## MgCo2O4 (Pmmn): reaching a target mean nearest-neighbour distance by varying the biaxial strain in the (100) plane

Target: a mean nearest-neighbour distance of 1.8924 Å for MgCo2O4 (Pmmn), within 0.0010 Å. The biaxial strain in the (100) plane is varied. Runs use r2SCAN+rVV10 in the unnamed plane-wave code. Runs are available only at -3.6, -2.4, -1.2 and 0 %.

First run: −1.2 %, giving 1.9005 Å. So far the value is too high. The search moves to −2.4 % because stretching a crystal usually moves its atoms apart. Result: 1.8926 Å. That is close enough to 1.8924 Å. Search done after two runs.